Among 14 crystals that contain copper, one with a Fermi velocity of 7.61 ×10⁵ m/s within 0.30 ×10⁵ m/s is the goal. We compute the Fermi velocity candidate by candidate with revPBE in FLEUR MaX-R8.1. The structures we use had previously been relaxed with a different method, PBEsol.

We already know the mean atomic mass of every candidate and list it below.

```
candidate  structure  mean atomic mass (u)
CuO         P4_2/mmc                    40
CoCuPt          P3m1                   106
MgCuO2         P-6m2                    30
AlCu2Au         Pmmm                    88
LiLuCu2      Heusler                    77
InNiCu          I4mm                    79
NiCuSn          I4mm                    80
CoCu            Pmmn                    61
Cu2IN             C2                    67
InCu2Ag        F-43m                    87
CuS         P4_2/mmc                    48
Cu2AgPt        I-4m2                   108
CoNiCu          I4mm                    60
CuSe        P4_2/mmc                    71
```

Among crystals that contain copper, a higher mean atomic mass mostly goes with a higher Fermi velocity, as earlier results show. The search uses this to pick candidates. The search starts with LiLuCu2, whose Fermi velocity comes out at 5.44 ×10⁵ m/s. Since the value is too low, the search moves to AlCu2Au, whose mean atomic mass is higher at 88 u. Its result is 9.49 ×10⁵ m/s. A linear estimate calls for a mean atomic mass of about 83 u. The nearest candidate still untried is NiCuSn, at 80 u, and its result is 7.31 ×10⁵ m/s. This crystal is the one the search looks for, so the search ends.